**Screening crystals of the CsCl type by elastic constant C44**

Which of 8 crystals of the CsCl type has an elastic constant C44 of 44 GPa, within 2 GPa? The elastic constant C44 is calculated with AM05 in SIESTA 5.4.2 for one candidate at a time.

The table below lists the volume per atom of each candidate, taken from calculations made earlier.

```
candidate,volume per atom (Å³)
NaAg,21.82
CsI,48.18
CsBr,40.01
ScAg,19.36
LiAg,15.19
SrCd,31.48
CsCl,35.17
NaCd,24.95
```

Since earlier results for crystals of the CsCl type mostly pair a larger volume per atom with a lower elastic constant C44, the candidates are chosen accordingly.

The calculation for the first candidate, ScAg, yields 54 GPa.

The value exceeds the target, so the search moves to a larger volume per atom, taking NaCd (24.95 Å³). Its result is 21 GPa.

A linear estimate from the last two results places the target near a volume per atom of 21.05 Å³. The closest remaining candidate is NaAg, at 21.82 Å³, which yields 24 GPa.

After three runs, the search closes without a crystal of the required kind. The rule applied throughout, together with the values obtained, points to a volume per atom between 19.36 Å³ and 21.82 Å³, yet no remaining candidate lies in that range. Of the computed crystals, ScAg comes nearest, with 54 GPa.